A crystal with a chosen minimum direct gap from among films with (110) faces

Which of 14 films with (110) faces has a minimum direct gap of 4.503 eV, within 0.200 eV? We calculate the minimum direct gap one candidate at a time with r2SCAN in the unnamed code.

Earlier calculations give the mean nearest-neighbour distance of each candidate, listed below.

```
candidate,crystal structure,film,mean nearest-neighbour distance (Å)
SnSeS(110),Imma,8.0 Å,2.5613
LiGe2N3(110),Cmc2_1,14.3 Å,1.8422
YTaO4(110),C2/c,4.7 Å,1.9330
Y2Si2O7(110),C2/m,16.3 Å,1.7352
ZnCdO2(110),P4/mmm,4.5 Å,2.1351
HfO2(110),P4_2/mnm,13.8 Å,2.0112
CdPb4Te5(110),I4/m,7.1 Å,2.9439
CdS(110),zinc blende,14.4 Å,2.5081
LiCl(110),rock salt,8.9 Å,2.4447
Bi2SeO6(110),Ccce,8.0 Å,1.8853
ZrCoBi(110),half-Heusler,11.0 Å,2.5726
MgSiP2(110),I-42d,16.2 Å,2.2998
LiF(110),rock salt,4.3 Å,1.9386
Mg2V2O7(110),C2/m,15.1 Å,1.7661
```

For films with (110) faces, earlier results suggest that the minimum direct gap is mostly smaller where the mean nearest-neighbour distance is larger, and the search follows this trend.

The first candidate is CdS(110), with a minimum direct gap of 1.864 eV. Since the value falls short, we try HfO2(110), whose mean nearest-neighbour distance is smaller at 2.0112 Å. It gives 4.419 eV. This is the crystal we were after, which completes the search.